# The biaxial strain in the (100) plane that gives Li2TaNbO6 (Amm2) a chosen density

At which biaxial strain in the (100) plane does the density of Li2TaNbO6 (Amm2) reach 4.527 g/cm³? A deviation of 0.010 g/cm³ is allowed. The runs use PET-OMat-S in UPET. The settings at which a calculation may be performed are restricted to -1.5, -0.75, 0, +0.75 and +1.5 %.

The search begins at 0 %. There the value is 4.426 g/cm³. So far the result was too low. It is known that stretching a crystal usually lowers its density. That pointed to −0.75 % as the next setting. The run gave 4.476 g/cm³.

A straight line through the last two runs reaches the target at about −1.52 %. The nearest available setting is −1.5 %. It gives 4.526 g/cm³. The target is 4.527 g/cm³, and this is within the tolerance. We stop here.

Here are all the runs described above. They are listed in the order they were made.

| strain (%) | density (g/cm³) |
|---|---|
| 0 | 4.426 |
| −0.75 | 4.476 |
| −1.5 | 4.526 |